The following question is considered: at which pressure is a lattice parameter a of 3.8859 Å obtained for Bi2S2O (P4/nmm), within 0.0040 Å? It is answered by calculations with HSE06+D3 in VASP. The settings open to calculation are restricted to 0, 2, 4 and 8 GPa.

The first run, at 0 GPa, gives 3.9297 Å. Because the current result is too high and pressure usually shortens the lattice parameters, the search proceeds to 2 GPa. The value found there is 3.9078 Å. From a straight line through the two most recent results, the target is expected at about 4.0 GPa. At 4 GPa, the closest setting available, 3.8884 Å is obtained. This is within the tolerance, and the search ends.

For reference, the runs are summarised below in the sequence in which they were made.

```
pressure (GPa)   a (Å)
0               3.9297
2               3.9078
4               3.8884
```